A search of films that contain phosphorus for a specified ionisation energy

Among 12 films that contain phosphorus, one is sought whose ionisation energy equals 5.66 eV within 0.03 eV. The candidates are calculated one after the other with SCAN in GPAW. The structures entering these calculations were taken from an earlier relaxation with PBEsol.

Earlier calculations give the following values of band gap for the candidates.

| candidate | crystal structure | film | band gap (eV) |
|---|---|---|---|
| AlGa2P3(100) | Imm2 | 5.8 Å | 0.66 |
| GaBP2(11-20) | P3m1 | 3.5 Å | 1.47 |
| AlGa2As2P(11-20) | P3m1 | 7.9 Å | 1.33 |
| Al2GaAsP2(11-20) | P3m1 | 5.9 Å | 0.57 |
| Ga2SbP(110) | – | 8 Å, Sb at the surface | 0.23 |
| GaIn2P3(100) | I-4m2 | 10.1 Å | 1.18 |
| Al3As2P(010) | Cc | 17.9 Å | 1.24 |
| AlGaSbP(11-20) | P3m1 | 12.3 Å | 0.93 |
| GaTlAsP(11-20) | R3m | 6.2 Å | 0.55 |
| AlBPN(11-20) | R3m | 9.5 Å | 1.35 |
| SrInP(001) | – | 9 Å, In at the surface | 0.31 |
| GaP(110) | – | 8 Å, P at the surface | 1.46 |

Earlier results for films that contain phosphorus show that those with a larger band gap mostly have a higher ionisation energy. This guides the choice of candidates.

1. For SrInP(001), the first candidate, the calculation gives 4.93 eV.
2. As the value falls short of the target, the next candidate should have a larger band gap. This is AlGaSbP(11-20), at 0.93 eV, which gives 4.92 eV.
3. The result for AlGaSbP(11-20) moved away from the target, contrary to the rule of thumb. The band gap is therefore not all that determines the result. The search continues. Since the value is too low, a candidate with a larger band gap is chosen, namely GaBP2(11-20) (1.47 eV). The calculation gives 5.82 eV.
4. A straight line through the last two results puts the target at a band gap of about 1.37 eV. Of the crystals left, AlBPN(11-20) comes nearest, with 1.35 eV. It gives 5.25 eV.
5. The last two results suggest, by a linear estimate, a band gap of about 1.44 eV. GaP(110) is closest among those left, at 1.46 eV. It yields 5.64 eV.

As this agrees with the target value of 5.66 eV within the tolerance, this crystal is the one sought.